Crystals of space group Cmcm with a target volume per atom: a computational search

A crystal with a volume per atom of 12.1 Å³ within 0.4 Å³ is sought among 15 crystals of space group Cmcm. The calculations, performed one candidate at a time, employ revPBE in SIESTA 5.4.2. The table below lists the previously known mean atomic mass of each candidate.

| candidate | mean atomic mass (u) |
|---|---|
| CaTi2O4 | 29 |
| Ta3N5 | 77 |
| BaCaTi2O6 | 37 |
| MgTi2O4 | 26 |
| YRe2SiC | 100 |
| Na2ZnGe | 46 |
| V3N5 | 28 |
| InCd2N | 88 |
| VInO4 | 38 |
| YRe2GeC | 109 |
| Zn2InN | 65 |
| TaInO4 | 60 |
| ZrCu | 77 |
| WO3 | 58 |
| SrO2 | 40 |

For crystals of space group Cmcm, prior data suggest that the mean atomic mass and the volume per atom rise together: a higher mean atomic mass mostly coincides with a larger volume per atom. This relation is used to guide the search.

For the first candidate, V3N5, the calculation yields 10.9 Å³. The value lies below the target. The next candidate, BaCaTi2O6, has a higher mean atomic mass of 37 u and gives 12.6 Å³. This result is too high, so a crystal with a lower mean atomic mass is chosen next: CaTi2O4, with a mean atomic mass of 29 u. It gives 11.2 Å³. We report a negative outcome for this search. The available results, together with the rule used to guide it, place the mean atomic mass of the wanted crystal between 29 u and 37 u. No candidate that remains untested falls in this window. Among the crystals evaluated, BaCaTi2O6 came closest, with 12.6 Å³.